The band gap of CdS (zinc blende) depends on the share of S replaced by Se. We look for the share of S replaced by Se at which it equals 0.84 eV, within 0.03 eV. All runs use revPBE in GPAW 26.7.0. Runs are possible only at the settings 0, 25, 50, 75 and 100 %.

Start with a run at 50 %. This gives 0.78 eV. The value falls short of the target. We do not yet know the direction of change, so a second run is made at 100 %. The result is 0.57 eV.

A straight line through the last two runs reaches the target at about 36 %. The nearest available setting is 25 %. It gives 0.94 eV. The results for 25 % and 50 % lie on either side of 0.84 eV. These two settings are neighbours. Neither is within the tolerance. We therefore keep 50 %, whose result is 0.78 eV. The target would be reached at about 41 % on a straight line between them.